Data for crystals that contain arsenic: locating a given estimated Vickers hardness

Which of 10 crystals that contain arsenic has an estimated Vickers hardness of 6.9 GPa, within 0.1 GPa? To answer this, the estimated Vickers hardness is calculated for one candidate at a time with PBE+D3(BJ) in SIESTA.

Previous calculations give the bulk modulus for each of the candidates. These values are set out in the table that follows.

\begin{tabular}{lrr}
\hline
candidate & structure & bulk modulus (GPa) \\
\hline
InBAsP & R3m & 79.8 \\
Ga4AsP3 & P-43m & 73.2 \\
Ga4SbAsP2 & P-42m & 66.4 \\
Al4SbAs3 & P-43m & 68.0 \\
Al2SbAs & P3m1 & 61.6 \\
Al4Sb3As & P-43m & 57.7 \\
Al2AsP & R3m & 78.2 \\
GaInAsN & I2\_12\_12\_1 & 85.8 \\
AlAs & zinc blende & 71.7 \\
Ga4As3P & P-43m & 73.3 \\
\hline
\end{tabular}

Previous work on crystals that contain arsenic shows that a higher bulk modulus usually goes with a higher estimated Vickers hardness. Within crystals that contain arsenic, this serves as a guide when choosing which candidate to calculate.

Beginning with Al4Sb3As, the result is 4.8 GPa. Since the result falls short of the target, InBAsP is chosen next for its higher bulk modulus of 79.8 GPa. Its value is 6.9 GPa. This is the crystal sought, as its value is close enough to 6.9 GPa.